The pressure at which the Drude plasma energy of Co (hcp) attains 6.397 eV, within 0.006 eV, was located by means of PBEsol calculations in VASP. Runs are available at 0, 2.5, 5, 7.5 and 10 GPa and at no other settings.

At 0 GPa, the initial run gave a value of 6.326 eV.

The result at the limiting setting was too low, which left a single direction open for the search. The value obtained with 2.5 GPa was 6.345 eV.

A linear estimate based on the last two runs places the target near 9.3 GPa. We therefore calculated at 10 GPa, the closest available setting, and obtained 6.410 eV.

A straight line through the last two points reaches the target at about 8.5 GPa. The nearest available setting is 7.5 GPa, which gave 6.380 eV.

Although the target of 6.397 eV is bracketed by the results for 7.5 GPa and 10 GPa, two neighbouring settings, neither lies within the tolerance, so the search stops without a match. The closest result is 6.410 eV, obtained with 10 GPa. Interpolating linearly, the target would be reached at roughly 8.9 GPa.

The runs set out above are listed again below, in the order in which they were completed.

```
pressure (GPa)  Drude plasma energy (eV)
0                                  6.326
2.5                                6.345
10                                 6.410
7.5                                6.380
```